The question addressed here is which of 11 crystals that contain sulfur reaches a band gap of 0.87 eV, with a tolerance of 0.10 eV. It is answered by calculating the band gap with HSE06 in VASP, candidate by candidate. The structural parameters on which these values rest were obtained in an earlier relaxation with PBE. The following table lists the candidates together with their mean atomic mass, which is already known.

| candidate | structure | mean atomic mass (u) |
|---|---|---|
| Pb2TeS | P4/mmm | 143.51 |
| TiPbSO2 | P4/mmm | 63.83 |
| Mg3TeSeS | P3m1 | 51.92 |
| PtSn3S8 | R-3m | 67.31 |
| Cd3Hg3Te2SeS3 | P31m | 114.11 |
| Be4Se3S | P-43m | 38.13 |
| ZnSn2SeS2 | P3m1 | 74.32 |
| Al5AgS8 | F-43m | 35.66 |
| ZnHg2S3 | P3m1 | 93.79 |
| Mg3ZnS4 | Cmmm | 33.32 |
| Mg2SeS | F-43m | 39.91 |

The search is guided by earlier results for crystals that contain sulfur: in these, a higher mean atomic mass is mostly accompanied by a smaller band gap. For the first candidate, ZnSn2SeS2, the calculation yields 1.89 eV. That is too high, so the next candidate has a higher mean atomic mass: Cd3Hg3Te2SeS3, at 114.11 u. It gives 0.47 eV. A linear estimate from the two most recent results places the target near a mean atomic mass of 102.90 u. The closest remaining candidate is ZnHg2S3 (93.79 u), which yields 0.95 eV. This crystal therefore meets the target of 0.87 eV within the tolerance and is the one sought.